The density of states near the Fermi level of 13 crystals of space group Ima2 is not yet known. One with 0.08 states/eV per atom, within 0.02 states/eV per atom, is wanted. They are calculated one at a time with PBEsol in Quantum ESPRESSO. The mean atomic mass of each candidate is already known:

```
candidate  mean atomic mass (u)
HfMoSi                      101
HfTaSi                      129
SrTaP2Cl                     73
FeSiGe                       52
ZrWSi                       101
ZrWGe                       116
ZrWC                         96
SrTaP2Br                     82
RhPbBi                      173
FeNiB                        42
HfWSi                       130
SnCN2                        40
ZnGeN2                       42
```

For crystals of space group Ima2, earlier results link mean atomic mass and density of states near the Fermi level. A higher mean atomic mass usually comes with a higher density of states near the Fermi level. The next candidate is chosen on this basis. The search starts with SrTaP2Cl, whose density of states near the Fermi level is 0.19 states/eV per atom. The value is too high. So the next pick is FeSiGe, whose mean atomic mass is lower, at 52 u. It gives 0.47 states/eV per atom. Against the rule of thumb, FeSiGe moved the result further from the target. The mean atomic mass alone does not settle it. The search continues. A crystal with a lower mean atomic mass is required, as the last value is too high. SnCN2, whose mean atomic mass is 40 u, yields 0.08 states/eV per atom. This crystal is the one sought. No further candidates need checking.